# A search among crystals that contain zinc for a chosen maximum zone-centre phonon frequency without LO shift

The question was which of 12 crystals that contain zinc had a maximum zone-centre phonon frequency without LO shift of 218.65 cm⁻¹, within 10.00 cm⁻¹. The maximum zone-centre phonon frequency without LO shift was calculated with LDA in GPAW, one candidate at a time.

Values of the mean nearest-neighbour distance, known for each candidate from earlier work, are given in the table below.

| candidate | mean nearest-neighbour distance (Å) |
|---|---|
| ZnAl2Se2S2 (Cmm2) | 2.31 |
| MgZn2CdO4 (Pmm2) | 1.97 |
| ZnBeTeSe (P3m1) | 2.31 |
| ZnTe (rock salt) | 2.79 |
| Mg3ZnSe4 (P4/mmm) | 2.64 |
| YZnPb (half-Heusler) | 2.84 |
| ZnS (P6_3mc) | 2.29 |
| ZnGa2Se2S2 (Cmm2) | 2.33 |
| HgZnTe2 (R3m) | 2.64 |
| ZnAg3 (Cmmm) | 2.76 |
| CaZn2As2 (P-3m1) | 2.56 |
| Zn2SeS (P-4m2) | 2.33 |

Previous results had indicated that, among crystals that contain zinc, a larger mean nearest-neighbour distance usually meant a lower maximum zone-centre phonon frequency without LO shift, and candidates were chosen with this in view.

A first calculation, for ZnBeTeSe, gave a maximum zone-centre phonon frequency without LO shift of 523.04 cm⁻¹. Too high a value led to YZnPb, whose mean nearest-neighbour distance of 2.84 Å was larger. The calculation gave 183.01 cm⁻¹. A straight line through the last two results put the target at a mean nearest-neighbour distance of about 2.78 Å. Of the candidates left, ZnTe came nearest, at 2.79 Å, and it gave 89.84 cm⁻¹. The result for ZnTe moved away from the target, against the rule of thumb, so the mean nearest-neighbour distance was not all that counted. The search went on. Since the result was too low, the search moved to CaZn2As2, a crystal with a smaller mean nearest-neighbour distance of 2.56 Å. Its value was 220.46 cm⁻¹. This result met the target of 218.65 cm⁻¹ within the tolerance, so the crystal sought had been identified after four runs.